**Which of the crystals of three elements has the minimum direct gap we need**

To find which of 12 crystals of three elements has a minimum direct gap within 0.20 eV of 2.51 eV, I calculated the candidates in turn with r2SCAN+rVV10, using the unnamed plane-wave code.

The table below lists the formation energy of each candidate, which I took from earlier calculations.

| candidate | structure | formation energy (eV/atom) |
|---|---|---|
| SrGeF6 | Fm-3m | -3.32 |
| AlB3N4 | Imm2 | -0.98 |
| SrTa2O6 | P-31m | -3.29 |
| GaInN2 | P3m1 | -0.35 |
| Be4Se3O | P-43m | -1.18 |
| MoSeS | P3m1 | -0.90 |
| Cd4HgS5 | Imm2 | -0.72 |
| Lu2Sn2O7 | Fd-3m | -2.87 |
| Al3B4N7 | Cm | -1.05 |
| Pb3SeO6 | Cmcm | -1.13 |
| CaZnO2 | P-4m2 | -2.32 |
| ZnSiN2 | R3m | -0.69 |

Earlier results for crystals of three elements show that those with a higher formation energy mostly have a smaller minimum direct gap, so I used that to guide my choice.

For SrGeF6, my first calculation, I got 7.23 eV. The result exceeded the target, and a candidate with a higher formation energy was chosen, ZnSiN2 at -0.69 eV/atom. This gave 1.15 eV. From a linear estimate based on the last two results, the target should be near a formation energy of -1.28 eV/atom. The closest remaining candidate is Be4Se3O, at -1.18 eV/atom, which gave 2.13 eV. That was too low. I tried CaZnO2 next, with a formation energy of -2.32 eV/atom, which is lower, and found 2.40 eV. So this is the crystal I was looking for, and I stopped after four runs.